For GaAlN2 (P3m1), the biaxial strain in the (0001) plane is to be found at which the density comes to 4.667 g/cm³ ± 0.010 g/cm³. Each setting is calculated with PBEsol in Quantum ESPRESSO 7.5. Calculations are available only at the following settings: 0, +1, +2 and +3 %.

The first run, at 0 %, gives 4.731 g/cm³. Because stretching a crystal usually lowers its density, a result that is too high tells us which side to search next. The protocol takes +2 % and obtains 4.596 g/cm³.

Assuming a straight-line dependence through the last two runs, the target would be met at about +0.9 %. At +1 %, the nearest available setting, the result is 4.662 g/cm³. The result lies close enough to the target of 4.667 g/cm³, and the search stops after three runs.

For reference, every run from the steps above is collected here in the order it was made.

```
strain (%)  density (g/cm³)
0                     4.731
2                     4.596
1                     4.662
```